In this search, the setting that changes is the pressure, and the goal is a lattice parameter a of 5.70 Å for ZnFeCoSi (F-43m), within 0.01 Å. All runs use PBE in VASP. The calculations can only be carried out at a fixed set of settings, namely 0, 3, 6 and 9 GPa.

A first calculation at 0 GPa yields 5.78 Å.

With the current result too high, physics offers a clear hint: pressure usually shortens the lattice parameters. Following that hint, the search moves to 6 GPa, which gives 5.70 Å. The value now falls within the accepted range around the target, so the search is complete after two runs.